The substitution energy of cadmium-doped crystals that contain arsenic and the search for a given value

Using PBEsol in VASP, I calculated the substitution energy for one candidate at a time, to find which of 8 cadmium-doped crystals that contain arsenic reaches 0.825 eV within 0.030 eV. The table below lists the distance to the site's neighbours of each candidate, as known from earlier calculations.

```
candidate	crystal structure	defect	mean distance to neighbours (Å)
Al3InAs3P	Cm	Cd-doped, cell of 32 atoms	2.5906
Ag3AsSe4	I-42m	Cd-doped, cell of 32 atoms	2.6445
SrAgAs	P6_3/mmc	Cd-doped, cell of 24 atoms	2.6440
AlIn3As3P	P3m1	Cd-doped, cell of 32 atoms	2.5557
Al3GaSbAs2P	Pm	Cd-doped, cell of 32 atoms	2.6312
Ga2AsP	P3m1	Cd-doped, cell of 36 atoms	2.5563
Al2AsPO8	I-4	Cd-doped, cell of 24 atoms	2.1264
Al3InSb3As	R3m	Cd-doped, cell of 32 atoms	2.7347
```

Earlier results for cadmium-doped crystals that contain arsenic show that those with a larger distance to the site's neighbours mostly have a lower substitution energy. I used this to guide the choice of candidates.

1. I began with Cd-doped Al3InAs3P, whose substitution energy came out as 1.002 eV.
2. As the value was too high, I moved to Cd-doped Al3GaSbAs2P, whose distance to the site's neighbours of 2.6312 Å is larger. It gave 0.907 eV.
3. That is too high, so I took a crystal with a larger distance to the site's neighbours next: Cd-doped SrAgAs, with a distance to the site's neighbours of 2.6440 Å. It gave 0.730 eV.

I regret that the search ended without finding a crystal that meets the requirement. By the rule that guided it and by the results obtained, the distance to the site's neighbours of the wanted crystal should fall between 2.6312 Å and 2.6440 Å. No untried candidate lies in that interval. Of all the crystals computed, Cd-doped Al3GaSbAs2P came closest, with 0.907 eV.